The task is to determine at which pressure the mean nearest-neighbour distance of TiCo2Mo2Si3 (Cmcm) comes to 2.3079 Å within 0.0010 Å. Each run is a PBEsol calculation in the unnamed plane-wave code. In this exercise the calculations can be carried out only at the settings 0, 2, 4 and 6 GPa, so the answer must be chosen from among these values.

We begin at 0 GPa and obtain 2.3217 Å. So far the value is too high. Since pressure usually brings the atoms closer together, the next setting should lie on the side that corrects this, and we therefore try 2 GPa, which gives 2.3150 Å. A linear estimate from the last two points puts the target at roughly 4.1 GPa, so the next run is at 4 GPa, the nearest setting we can use. It yields 2.3086 Å. That settles it: 4 GPa gives 2.3086 Å, which meets the target of 2.3079 Å after three runs.